I looked for a crystal among 12 crystals that contain magnesium whose effective hole mass is 0.503 mₑ to within 0.050 mₑ, computing one at a time with PBEsol in the unnamed plane-wave code. Previous calculations provide the band gap for each candidate, listed below.

```json
[
  {"candidate": "MgBeC4", "structure": "Cmmm", "band gap (eV)": 1.862},
  {"candidate": "MgZn3Te4", "structure": "P6_3mc", "band gap (eV)": 1.385},
  {"candidate": "MgSiSb2", "structure": "I-42d", "band gap (eV)": 0.870},
  {"candidate": "MgAlGaSe4", "structure": "I-4", "band gap (eV)": 2.228},
  {"candidate": "Mg5TeSe4", "structure": "I-4m2", "band gap (eV)": 1.821},
  {"candidate": "Mg2GeSnAs3P", "structure": "P1", "band gap (eV)": 0.802},
  {"candidate": "MgCdSi2P4", "structure": "I-4", "band gap (eV)": 1.327},
  {"candidate": "Mg2AsN3", "structure": "Cmc2_1", "band gap (eV)": 2.610},
  {"candidate": "Mg2Zn2Te3Se", "structure": "R3m", "band gap (eV)": 0.620},
  {"candidate": "MgCd3Te2Se2", "structure": "P3m1", "band gap (eV)": 0.483},
  {"candidate": "Mg2GeSnAs4", "structure": "I-4", "band gap (eV)": 0.594},
  {"candidate": "Mg2GeSnN4", "structure": "Pc", "band gap (eV)": 1.779}
]
```

The choice uses a trend from earlier results for crystals that contain magnesium: where the band gap is larger, the effective hole mass is mostly larger too.

The first candidate is MgCd3Te2Se2, with an effective hole mass of 0.239 mₑ. As the value fell short of the target, MgSiSb2, whose band gap is larger at 0.870 eV, was calculated next and gave 0.157 mₑ. MgSiSb2 breaks the rule of thumb and moves away from the target. The band gap isn't everything. As the value fell short of the target, MgZn3Te4, whose band gap is larger at 1.385 eV, was calculated next and gave 0.270 mₑ. A straight line through the last two results puts the target at a band gap of about 2.447 eV. Closest among those left is Mg2AsN3 (2.610 eV), which gives 1.288 mₑ. Joining the last two results by a straight line, the target falls at a band gap of about 1.665 eV. Next is Mg2GeSnN4, at 1.779 eV: 0.514 mₑ. It matches 0.503 mₑ, which ends the search after five runs.